**A search for a given electron affinity among films that contain aluminium**

Which of 14 films that contain aluminium has an electron affinity of 3.679 eV, within 0.080 eV? The electron affinity is calculated with HSE06@PBE in GPAW 26.7.0, one candidate at a time. The crystal structures were relaxed beforehand with PBEsol, a different method from the one used for these values. Before starting, look at the band gap of the candidates, which earlier calculations provide:

```
candidate           crystal structure                     film  band gap (eV)
AlGa5P6(010)                       Cm                    5.8 Å            1.0
Al2SbAs(11-20)                   P3m1                    8.4 Å            1.9
Al2GaInP4(010)                     Cm                    5.9 Å            1.2
AlIn3P4(11-20)                   P3m1                    6.1 Å            1.9
Al2InAs2P(010)                     Cm                    6.1 Å            1.0
Li3AlGa2O6(010)                  C2/m                    8.6 Å            4.4
AlP(11-20)                   wurtzite                   13.5 Å            2.5
InAlSb2(110)                    I-42d                    6.7 Å            0.6
AlGa2SbAs2(100)                  Imm2                    8.3 Å            1.3
Al2InSbAs2(100)                  Imm2                    6.3 Å            0.7
NaLiAl2Se4(100)                C222_1                    9.1 Å            2.0
LiAlO2(11-20)                    R-3m                    5.6 Å            5.1
Li2AlGaO4(010)                   C2/m                    7.1 Å            4.3
Al2Ga2AsP2Cl3(100)                  –  10 Å, As at the surface            2.0
```

For films that contain aluminium, the band gap and the electron affinity mostly move in opposite directions in earlier results, with a larger band gap going with a smaller electron affinity. The choice below follows this.

The search begins with Al2GaInP4(010), whose electron affinity is 4.763 eV. The result is too high, so the search moves to a larger band gap. For AlP(11-20), with 2.5 eV, the value is 3.705 eV. Here the search ends, since this is the crystal we wanted.